Among 12 crystals that contain fluorine, a crystal with a band gap within 0.30 eV of 2.81 eV is sought. Each candidate is calculated in turn with PBE+D3, using VASP 6.6.1. For each candidate, the volume per atom from earlier calculations is given in the table.

```
candidate,structure,volume per atom (Å³)
KBe2BO3F2,R-3c,12.0
SrF2,fluorite,16.5
KF,rock salt,19.5
CaF2,fluorite,13.8
NaBiBr2F2,P4mm,19.8
Cd3Br4F2,I4/mmm,30.6
LiF,rock salt,8.0
NaBiCl2F2,P4mm,18.0
Cd3Br2Cl2F2,Fmmm,29.1
AgF,rock salt,15.6
Au4NF,P-43m,19.1
NaF,rock salt,12.4
```

Earlier results for crystals that contain fluorine show that those with a larger volume per atom mostly have a smaller band gap. This trend guides the choice of candidates.

1. We start with NaBiBr2F2, which gives 1.66 eV.
2. This is too low, so a crystal with a smaller volume per atom is next: NaBiCl2F2, with a volume per atom of 18.0 Å³. It gives 2.83 eV.

This result lies within the tolerance, so this crystal is the one looked for.